Search among 8 crystals of space group Cmcm for a band gap of 2.86 eV, tolerance 0.10 eV. Method: PBE+D3(BJ) in CP2K, one candidate per run. All geometries come from a prior relaxation with PBE. The mean atomic mass of each candidate is already known:

```
candidate	mean atomic mass (u)
MgAl2Cu	35
AlH3	8
CdSeO4	43
AlCl3	33
La3Sn4	127
BaGe	105
Li2Mg	13
AlF3	21
```

Earlier results for crystals of space group Cmcm show that a higher mean atomic mass mostly goes with a smaller band gap. This guides the choice.

Run 1 is AlF3. The band gap comes out at 7.55 eV. Above target. Next candidate: BaGe, whose mean atomic mass is higher at 105 u. Result: 0.00 eV. Too low, so we look for a lower mean atomic mass. MgAl2Cu has 35 u. It gives 0.00 eV. The result is below target. We move to a lower mean atomic mass and pick AlCl3 (33 u). Result: 2.87 eV. This is the crystal that was looked for. The search ends after four runs.